Which pressure brings the volume per atom of Au2Bi (cubic Laves) to 20.6 Å³, give or take 0.1 Å³? The answer comes from PBEsol calculations in VASP 6.6.1. Results are available for 0, 2, 4 and 6 GPa, and nowhere in between.

A first calculation at 4 GPa yields 20.3 Å³.

The value so far is too low. Since pressure lowers the volume per atom, the next run uses 2 GPa, which gives 20.6 Å³.

This is within the tolerance, so the search ends here.